The target was a maximum zone-centre phonon frequency without LO shift of 734.4 cm⁻¹, within 20.0 cm⁻¹, among 10 crystals of space group Pm. Each candidate was calculated separately with PET-OMAD-S in UPET. Earlier calculations had already given the bulk modulus of every candidate. These values were as follows.

```
candidate,bulk modulus (GPa)
Al2Ga2PN3,143.18
Ga5InAs4P2,65.89
Zn5Hg3S8,67.97
Ga7BP8,86.83
AlGaIn6As8,54.59
Si5Ge4SnC2,74.78
Hg2Pb6Se5S3,33.13
TiPt3Si4,171.41
Zn2Pb6Se5S3,43.90
Cd2Pb6Se5S3,54.85
```

In earlier results for crystals of space group Pm, those with a higher bulk modulus had mostly shown a higher maximum zone-centre phonon frequency without LO shift. The candidates were selected on this basis.

1. The first candidate, Hg2Pb6Se5S3, gave a maximum zone-centre phonon frequency without LO shift of 292.8 cm⁻¹.
2. Since the value was below the target, the search moved to a higher bulk modulus with Al2Ga2PN3, at 143.18 GPa, which gave 733.1 cm⁻¹.

This crystal was the one sought, and no further candidates were examined.